For Ga2AsP (I-42d), we look for the thickness of a film with (110) faces that gives a minimum direct gap of 0.52 eV (within 0.03 eV). Calculations with PBEsol in the unnamed plane-wave code will tell us. Runs are possible at 5.9, 9.8, 13.7 and 17.7 Å, and at no other setting.

We begin with a run at 17.7 Å. It returns 1.15 eV. The first run sat at the edge of the available settings. Its result was too high, so every remaining candidate lies on one side. We try 13.7 Å and get 1.13 eV. We moved toward the target but stopped short. The next run is at 9.8 Å, further on. The result is 1.09 eV. The value improved but has not reached the target. We push on to 5.9 Å. This gives 0.51 eV. That meets the tolerance. No further runs are needed.

Here is the full list of runs. The order is the order of calculation.

| thickness (Å) | minimum direct gap (eV) |
|---|---|
| 17.7 | 1.15 |
| 13.7 | 1.13 |
| 9.8 | 1.09 |
| 5.9 | 0.51 |